Out of 14 silicon-doped crystals, which one has a maximum gap near the Fermi level of 1.23 eV, within 0.10 eV? We calculate maximum gap near the Fermi level one candidate at a time with PBEsol in the unnamed plane-wave code. From earlier calculations we already know the distance to the site's neighbours for every candidate. The table lists them.

```
candidate      crystal structure                             defect  mean distance to neighbours (Å)
AlGa3SbAsP2                 Aem2         Si-doped, cell of 32 atoms                           2.3417
AlGaO3                        Cm         Si-doped, cell of 30 atoms                           1.8277
GaS                            –  Si-doped, sheet, cell of 36 atoms                           2.2480
Na3InP2O8                   C2/m         Si-doped, cell of 56 atoms                           1.6334
NaNO3                       R-3c         Si-doped, cell of 30 atoms                           1.5711
Al3Ga2InAs3P3                 Cm         Si-doped, cell of 36 atoms                           2.4327
GaAlAs2                       Cm         Si-doped, cell of 36 atoms                           2.3988
Ga3InCu4O8                  P2/m         Si-doped, cell of 32 atoms                           1.8522
AlGa4InP6                     R3         Si-doped, cell of 24 atoms                           2.2696
GaInP2                     P-4m2         Si-doped, cell of 32 atoms                           2.2933
AlIn3P4                    P-43m         Si-doped, cell of 32 atoms                           2.3043
Al2GaInO6                     Cm         Si-doped, cell of 40 atoms                           1.8329
CaGe2O5                     Pbam         Si-doped, cell of 32 atoms                           1.7570
ZrHfGe2O8                    I-4         Si-doped, cell of 24 atoms                           1.6725
```

Looking at earlier results for silicon-doped crystals, we see that a larger distance to the site's neighbours usually comes with a smaller maximum gap near the Fermi level. That tells us where to look.

Starting with Si-doped CaGe2O5, the result is 3.02 eV.

The value being too high, the search turns to Si-doped GaS, which has a larger distance to the site's neighbours (2.2480 Å). Its calculated value is 2.28 eV.

Since the result is above the target, we pick Si-doped GaAlAs2 with its larger distance to the site's neighbours of 2.3988 Å. That gives 1.09 eV.

A straight line through the last two results puts the target at a distance to the site's neighbours of about 2.3811 Å. The closest remaining candidate is Si-doped AlGa3SbAsP2, at 2.3417 Å, and it gives 0.39 eV.

So Si-doped AlGa3SbAsP2 took us further from the target, even though distance to the site's neighbours said otherwise. Distance to the site's neighbours is only a rough guide, and the search continues. Since the result is below the target, we pick Si-doped GaInP2 with its smaller distance to the site's neighbours of 2.2933 Å. That gives 0.96 eV.

Too low. Next is Si-doped AlGa4InP6, whose distance to the site's neighbours is smaller at 2.2696 Å, and it gives 1.16 eV.

That matches the target of 1.23 eV within the tolerance, so this crystal is the one we wanted.